At which share of S replaced by O does the volume per atom of BaS (rock salt) reach 27.134 Å³, within 0.600 Å³? Calculations with PET-OMAD-S in UPET 0.3.1 answer this. We can compute the crystal only at 0, 25, 50, 75 and 100 %.

Starting at 100 %, we get 20.913 Å³. The search starts at an extreme setting, and the value there is too low. That leaves only one direction to go. Setting 75 % comes next and yields 24.306 Å³.

Drawing a straight line through the two latest points puts the target near 54 %. At 50 %, the nearest setting we can use, the value is 27.187 Å³. This result lies close enough to the target of 27.134 Å³, and the search ends after three runs.

The table that follows brings the runs together in the order in which we performed them.

```
share replaced (%)  volume per atom (Å³)
100                               20.913
75                                24.306
50                                27.187
```